Using PBEsol in VASP, we determined the biaxial strain in its plane required for the mean nearest-neighbour distance of ZrHfSn2Se8 (single layer) to equal 2.698 Å within 0.001 Å. Runs are available at -1.5, 0, +1.5 and +3 % and at no other settings.

At 0 %, the initial run gave a value of 2.679 Å. It is known that stretching a crystal usually moves its atoms apart. With the current value too low, the search moved to +3 %, where the result was 2.698 Å. With this value inside the tolerance, the search was concluded.